Among 11 crystals of space group Pmm2, one with a Debye temperature of 891.52 K is sought. The tolerance is 30.00 K. Calculations run one by one with VASP 6.6.1 and PBEsol. The following table shows the mean nearest-neighbour distance for each candidate. The values come from earlier calculations.

```
candidate,mean nearest-neighbour distance (Å)
AlGaIn2Sb4,2.7071
Ta2WMoC4,2.2090
Ga4SbAs2P,2.4284
PtRuW2,2.7208
HgSnTeSe,2.8384
AlCuRu2,2.5868
MnCoB4,1.8767
In4As3P,2.5951
TaNbN2,2.2088
TiMoN2,2.1305
MgZnTeSe,2.5478
```

For crystals of space group Pmm2, the mean nearest-neighbour distance and the Debye temperature tend to move in opposite directions. A larger mean nearest-neighbour distance usually means a lower Debye temperature. The search uses this pattern. The first candidate is TaNbN2. Its Debye temperature comes out as 680.77 K. A result that is too low calls for a smaller mean nearest-neighbour distance. The candidate MnCoB4 has 1.8767 Å. It yields 903.88 K. This crystal is the one that was looked for.